A crystal with an elastic constant C11 of 41.65 GPa, within 10.00 GPa, is sought among 15 crystals of two elements. One candidate at a time is calculated with AM05 in SIESTA. For each candidate, the volume per atom has been calculated before. These values are summarised in the table that follows.

| candidate | structure | volume per atom (Å³) |
|---|---|---|
| TiO | Pm-3m | 11.0 |
| GaSb | wurtzite | 29.2 |
| Mg2Pb | antifluorite | 27.1 |
| NaH | rock salt | 14.2 |
| InP | wurtzite | 25.9 |
| MgAg | CsCl type | 17.9 |
| TaC | rock salt | 10.9 |
| SnSb | rock salt | 28.6 |
| InP | zinc blende | 25.9 |
| TaGe | rock salt | 17.6 |
| Co3Au | Cu3Au type | 12.0 |
| InAs | zinc blende | 28.9 |
| PbSe | rock salt | 29.4 |
| YAs | rock salt | 23.9 |
| CsCl | CsCl type | 35.2 |

The choice of candidates is guided by earlier results for crystals of two elements. In these, the elastic constant C11 is mostly lower when the volume per atom is larger.

Starting with MgAg, the result is 91.55 GPa. Too high a result calls for a larger volume per atom. The candidate InP (wurtzite), at 25.9 Å³, gives 110.26 GPa. The result for InP (wurtzite) moved away from the target, against the rule of thumb. The volume per atom is therefore not all that counts. Since the value is too high, InAs is taken next for its larger volume per atom of 28.9 Å³. The result is 76.66 GPa. The last two results, joined by a straight line, point to a volume per atom of about 32.0 Å³. PbSe is nearest among those left (29.4 Å³) and gives 126.33 GPa. Against expectation, the result for PbSe is further from the target. The volume per atom gives only a rough guide. Since the value is too high, CsCl is taken next for its larger volume per atom of 35.2 Å³. The result is 37.01 GPa. This crystal meets the target within the tolerance. The search is complete.